## Effective electron mass across crystals that contain zinc: looking for a match to the target

The goal here is to find, among 13 crystals that contain zinc, one with an effective electron mass of 0.342 mₑ, within 0.010 mₑ. Candidates were calculated one after another with AM05 in VASP 6.6.1. Structures were relaxed with PBEsol first, and the properties were then calculated on those fixed structures with a different method.

Previous calculations already provide the band gap for all candidates. They are collected in the table.

```
candidate             band gap (eV)
Zn5Te3S2 (R3m)                 0.38
Zn4TeS3 (Cm)                   0.96
Mg3Zn2O5 (R-3m)                2.42
ScZnAlO4 (R3m)                 2.58
Zn2Cd2TeSe2S (P3)              0.95
ZnSiO3 (C2/m)                  2.93
Mg2ZnCdO4 (P4mm)               0.68
Mg2ZnGeO4 (P4mm)               0.70
ScZnGaO4 (R3m)                 1.82
MgZnSi2N4 (Pc)                 3.58
MgZnCd4Te4Se2 (P3m1)           0.56
Zn3Te2Se (C222_1)              1.24
ScZnInO4 (R3m)                 1.90
```

The choice is guided by earlier results for crystals that contain zinc. In these, crystals with a larger band gap mostly also have a larger effective electron mass.

1. The search begins with Zn5Te3S2, which gives 0.120 mₑ.
2. That is too low, so a crystal with a larger band gap comes next: Mg3Zn2O5, with a band gap of 2.42 eV. It gives 0.320 mₑ.
3. A straight line through the last two results puts the target at a band gap of about 2.64 eV. Of the crystals left, ScZnAlO4 comes nearest (2.58 eV), and it gives 0.319 mₑ.
4. With ScZnAlO4 the value went the wrong way, contrary to the rule of thumb. Clearly the band gap does not decide everything, and the search goes on. Since the value is too low, the next candidate should have a larger band gap. That is ZnSiO3, at 2.93 eV, and it yields 0.336 mₑ.

The search is finished: this is the crystal that was sought, found after four runs.